# Locating a target Fermi velocity among crystals of space group P-6m2 that contain selenium

This search covers 9 crystals of space group P-6m2 that contain selenium, and the aim is a Fermi velocity of 5.790 ×10⁵ m/s within 0.100 ×10⁵ m/s. Candidates are calculated one by one with PBE in Quantum ESPRESSO. The table below lists the mean nearest-neighbour distance for each candidate, taken from earlier calculations.

```
candidate  mean nearest-neighbour distance (Å)
Nb2SeS                                   2.552
Cr2TeSe                                  2.752
Fe2TeSe                                  2.518
Ti2SeS                                   2.516
Pd2TeSe                                  2.746
V2SeS                                    2.489
Mn2TeSe                                  2.738
Zn2TeSe                                  2.765
Sn2TeSe                                  3.106
```

For crystals of space group P-6m2 that contain selenium, earlier results point to a link: a larger mean nearest-neighbour distance usually comes with a higher Fermi velocity. The search uses this as a guide. A first calculation, for Zn2TeSe, yields a Fermi velocity of 5.128 ×10⁵ m/s. Too low. Next comes Sn2TeSe, whose mean nearest-neighbour distance is larger, at 3.106 Å, and its result is 5.736 ×10⁵ m/s. Here the search stops, since this crystal meets the target within the tolerance.